The question for Y2TaNbO8 (C222) is at which pressure its mean nearest-neighbour distance reaches 2.0208 Å, within 0.0020 Å. We answer it with CHGNet 0.3.0 calculations in the chgnet package. Runs exist for 0, 1.5, 3 and 6 GPa and for no other settings, so the question has to be answered on this grid.

Our first run is at 3 GPa. It gives 2.0244 Å.
As pressure usually brings the atoms closer together, and the present value is too high, the search moves towards 6 GPa. With this setting we obtain 2.0155 Å.
Since 3 GPa and 6 GPa are adjacent settings and the target of 2.0208 Å lies between their results, the search cannot be refined any further. Neither result is within the tolerance. We report 3 GPa as the closer one, with 2.0244 Å. Drawing a straight line between the two results, the target would be reached at about 4.2 GPa.